I ran PBE in VASP to find the biaxial strain in the (110) plane at which Be5Pd (F-43m) reaches a mean nearest-neighbour distance of 2.2266 Å. The tolerance was 0.0010 Å. The runs are limited to -1, -0.5, 0, +0.5 and +1 %.

At 0 %, the first result is 2.2373 Å.

Right now the value is too high. Since stretching a crystal usually moves its atoms apart, I moved to -0.5 %. The value there is 2.2272 Å. That is close enough to the target of 2.2266 Å, and I stopped there.